Which of the crystals that contain selenium has the wanted minimum direct gap

You want to know which of 15 crystals that contain selenium comes to a minimum direct gap of 2.040 eV, give or take 0.050 eV. I work through them one at a time with GLLB-SC in GPAW. Before these calculations, r2SCAN+D3(BJ) serves to relax the crystal structures.

For each candidate, the mean atomic mass is already known. The table gives it.

```
candidate   structure  mean atomic mass (u)
GaInSe2           R3m                    86
ZrHf2SeS5        P3m1                    76
AlSe            P-6m2                    53
WMoSe3S        P2_1/m                    91
W2TeSeS2         P3m1                   106
Sn2Se3S          P2/m                    84
W2MoSeS5           Cm                    78
Mo2Se3S          P2/m                    77
WMo3Se6S2          Cm                    84
Mo4Te6SeS          Pm                   105
WMoSe4          P-6m2                    99
ZrSnSe2S2        P3m1                    72
SnSeS              Cm                    77
WMoSe2S2        P-6m2                    84
ZrSn3Se4S4      P-3m1                    74
```

The choice follows a trend from earlier results for crystals that contain selenium: a higher mean atomic mass mostly comes with a smaller minimum direct gap.

1. WMoSe4 goes first, at 1.621 eV.
2. The value is too low. Next is WMoSe3S, with a lower mean atomic mass of 91 u, and it gives 1.738 eV.
3. A linear estimate places the target at a mean atomic mass near 70 u. Among the remaining crystals, ZrSnSe2S2 with 72 u is closest. It gives 2.006 eV.

This meets the target 2.040 eV within the tolerance, and the search ends with this crystal.